## Biaxial strain in the (100) plane that gives Mo4Te3SeS4 (Cm) the wanted mean nearest-neighbour distance

The goal is a mean nearest-neighbour distance of 2.4997 Å for Mo4Te3SeS4 (Cm), within 0.0008 Å. The setting varied is the biaxial strain in the (100) plane. Calculations use SevenNet-l3i5+D3(BJ) in SevenNet. Only the settings -1.6, -0.8, 0, +0.8 and +1.6 % are available for runs.

The starting setting is 0 %. The calculated value there is 2.4956 Å.

The current value is too low. It is known that stretching a crystal usually moves its atoms apart. The search therefore moves to +0.8 %, which gives 2.4998 Å.

The result is close enough to the target. The search finishes after two runs.

The exact target of 2.4997 Å corresponds to about +0.781 %, interpolated from the runs.